At which biaxial strain in the (10-10) plane does the volume per atom of In3Ni2Au2Sn3 (P3m1) reach 20.400 Å³, within 0.030 Å³? We answer this with PBEsol calculations in VASP 6.6.1. Keep in mind that runs exist for -0.8, 0, +0.8 and +1.6 % only.

The first run, at 0 %, gives 20.493 Å³. We move to -0.8 %, since the value so far is too high and stretching a crystal usually gives it more volume. This run gives 20.350 Å³. The search ends without a match. The target of 20.400 Å³ lies between the results for -0.8 % and 0 %, which are neighbours among the available settings, and both miss the tolerance. Of the two, -0.8 % comes closest with 20.350 Å³. Drawing a straight line between them puts the target at about -0.52 %.